Calculations with PET-OMat-S in UPET are performed on one candidate at a time to find which of 16 crystals of two elements has a density of 8.3 g/cm³, within 0.4 g/cm³.

For all candidates the mean atomic mass is available beforehand, as given below.

| candidate | structure | mean atomic mass (u) |
|---|---|---|
| NiW4 | Fmmm | 158.81 |
| Al11In | Amm2 | 34.30 |
| BiSb | zinc blende | 165.37 |
| TiBe | CsCl type | 28.44 |
| In3Au | Pm-3n | 135.36 |
| Co2Sn | P6_3/mmc | 78.86 |
| Al2Sn | P6_222 | 57.56 |
| InN | rock salt | 64.41 |
| HfC | rock salt | 95.25 |
| W2Si | P-31m | 131.92 |
| Al7In | P4/mmm | 37.96 |
| Al3Cu | P4/mmm | 36.12 |
| CuGe2 | I4/mcm | 69.60 |
| Li3Ge2 | P4/mbm | 33.22 |
| Zr3S4 | Cmmm | 57.42 |
| NaNi2 | cubic Laves | 46.79 |

Earlier results for crystals of two elements show that those with a higher mean atomic mass mostly have a higher density. This trend was used to guide the choice of candidates. For HfC, the first crystal calculated, the density comes out as 12.6 g/cm³. To lower the result, a crystal with a lower mean atomic mass is selected: NaNi2 (46.79 u). Its calculation yields 5.5 g/cm³. Linear estimation based on the previous two results points to a mean atomic mass of about 65.90 u. Accordingly, InN, with 64.41 u, is calculated next, giving 8.2 g/cm³. This crystal meets the target within the tolerance and is thus the one being looked for.